### Finding the share of Mg replaced by Zn that gives MgF2 (rutile) a chosen band gap

The task: find the share of Mg replaced by Zn at which MgF2 (rutile) has a band gap of 5.4 eV, to within 0.2 eV. We compute with PBEsol+D3(BJ) in GPAW. The structures come from a prior relaxation with PBEsol. The set of possible settings consists of 0, 25, 50, 75 and 100 % and nothing in between.

The search begins at 75 %, which gives 4.0 eV. The result lies below the target. To find the direction, we run at 50 %, which yields 4.6 eV. Through the last two results, a straight line hits the target near 17 %. At 25 %, the nearest setting we can use, we get 5.4 eV. We accept this result, since it falls within the tolerance around the target 5.4 eV. The search ends after three runs.